Which of these 10 crystals that contain lithium reaches an effective hole mass of 0.152 mₑ, within 0.030 mₑ? Candidates are calculated singly with PBE+D3(BJ) in SIESTA. Below, minimum direct gap for each candidate, taken from earlier calculations.

| candidate | structure | minimum direct gap (eV) |
|---|---|---|
| Ba2NaLiSb2 | P-62m | 0.74 |
| LiAgCl2 | R-3m | 3.15 |
| Ba2NaLiP2 | P-62m | 0.78 |
| BaLiP | P-62m | 0.72 |
| Ba2NaLiBi2 | P-62m | 0.52 |
| LiAgGeS3 | P2_1 | 1.66 |
| Li5BrCl4 | I4/mmm | 6.26 |
| Li2Bi2SO3 | Imm2 | 1.88 |
| Ba2NaLiAs2 | P-62m | 0.75 |
| Li2Te | antifluorite | 3.41 |

Use the trend found earlier for crystals that contain lithium: a larger minimum direct gap mostly means a larger effective hole mass.

The search begins with LiAgCl2, giving 0.992 mₑ. To bring the value down, we choose a smaller minimum direct gap. Ba2NaLiBi2 has 0.52 eV and gives 0.149 mₑ. Its value matches 0.152 mₑ within the tolerance, so this is the crystal looked for.